The density of Ga2S3 (R-3m) should come to 4.24 g/cm³, within 0.02 g/cm³. The pressure that achieves this is sought with rVV10 in the unnamed code. The available settings are 0, 1.5, 3, 4.5 and 6 GPa, and nothing in between can be run.

A first calculation at 0 GPa returns 3.99 g/cm³. So far the result is too low, and pressure raises the density. That points to 1.5 GPa, which gives 4.13 g/cm³. The last two results, joined by a straight line, point to about 2.7 GPa. At 3 GPa, the closest setting, the value is 4.24 g/cm³. That is within the tolerance of the target, so the search ends.